### Finding the biaxial strain in the (0001) plane that gives GaNi6Sn (P-6m2) a wanted density

At which biaxial strain in the (0001) plane does the density of GaNi6Sn (P-6m2) reach 9.139 g/cm³, within 0.020 g/cm³? To answer this, calculations with PBE in VASP 6.6.1 are run at several settings. In answering it, we can draw only on calculations at 0, +1.2, +2.4 and +3.6 %, the settings at which runs are possible.

At +3.6 %, the initial run gives a value of 8.740 g/cm³. The result up to this point is too low. It is known that stretching a crystal usually lowers its density, so the setting has to be shifted accordingly, and with +1.2 % the calculation gives 8.994 g/cm³.

If the last two results are joined by a straight line, the target falls at about -0.2 %. The closest setting on offer is 0 %, which gives 9.129 g/cm³. The result is close enough to the target value of 9.139 g/cm³ to fall within the tolerance, and the search is complete after three runs.

The runs described above are gathered in the table that follows, arranged in the order in which they were performed.

| strain (%) | density (g/cm³) |
|---|---|
| 3.6 | 8.740 |
| 1.2 | 8.994 |
| 0 | 9.129 |